A maximum zone-centre phonon frequency without LO shift of 183.18 cm⁻¹, within 20.00 cm⁻¹, is sought among 15 crystals of four elements. Candidates are calculated one after another with MACE-MPA-0 in MACE.

For each candidate, the mean nearest-neighbour distance was calculated earlier. These values appear below.

| candidate | structure | mean nearest-neighbour distance (Å) |
|---|---|---|
| MnFe4Pd2Pt | Pmmm | 2.66 |
| TaAlGe2O6 | P4/mmm | 2.04 |
| SrCaSn2O6 | Pmm2 | 2.16 |
| Cd5TeSeS3 | Imm2 | 2.63 |
| K2TaVO6 | Amm2 | 2.01 |
| La2SnPbSe6 | I4/m | 2.78 |
| GaAg2BiO4 | P-3m1 | 2.13 |
| GaIn2BTe6 | P-6m2 | 2.66 |
| MgCd2CuO4 | P3m1 | 2.04 |
| Na2LaLuS4 | C2/m | 2.79 |
| SrCuSnO4 | I4mm | 2.09 |
| NiPd2RuGe2 | P-4m2 | 2.46 |
| CsLi6BiO6 | R-3m | 2.11 |
| TiAg2PbO4 | I-4m2 | 2.15 |
| YSc2AlO6 | P-6m2 | 2.03 |

The search was guided by earlier results for crystals of four elements. In these, the maximum zone-centre phonon frequency without LO shift is mostly lower where the mean nearest-neighbour distance is larger.

The search starts with CsLi6BiO6. The result is 551.24 cm⁻¹.

This exceeds the target. Cd5TeSeS3 is chosen next, since its mean nearest-neighbour distance of 2.63 Å is larger. The result is 253.24 cm⁻¹.

A straight line through the two latest results points to a mean nearest-neighbour distance near 2.75 Å. La2SnPbSe6 has a mean nearest-neighbour distance of 2.78 Å, the closest among those left. The result is 196.29 cm⁻¹.

The crystal meets the condition. The search took three runs.